Determination of the biaxial strain in the (001) plane that sets the mean nearest-neighbour distance of TiFe2Sn (Heusler)

The aim is to find the biaxial strain in the (001) plane at which TiFe2Sn (Heusler) has a mean nearest-neighbour distance of 2.6344 Å, within 0.0010 Å. The mean nearest-neighbour distance is calculated with LAK in VASP. Only the settings -1, -0.5, 0, +0.5 and +1 % are accessible to the calculations.

The first run, at 0 %, gives 2.6280 Å. So far the result is too low. It is known that stretching a crystal usually moves its atoms apart. The next setting is therefore +0.5 %, and it yields 2.6344 Å. The result matches 2.6344 Å within the tolerance. The search ends here.